Finding the biaxial strain in the (001) plane that gives TmZn (CsCl type) the density we want

Our goal here is a density of 9.10 g/cm³ for TmZn (CsCl type), within 0.02 g/cm³. We vary the biaxial strain in the (001) plane and calculate each setting with PBEsol in VASP. We can only run calculations at -2.4, -1.2, 0, +1.2 and +2.4 %, so those are the settings we have to work with.

The first run, at 0 %, gives 9.06 g/cm³. Right now we are too low. Here the physics helps: stretching a crystal usually lowers its density. That points us to −1.2 %, which gives 9.16 g/cm³. Here the search runs out of settings. 9.10 g/cm³ sits between what −1.2 % and 0 % give, and those two are neighbours, but each falls outside the tolerance. The best we have is 0 % at 9.06 g/cm³. A straight line between their results crosses 9.10 g/cm³ near −0.5 %.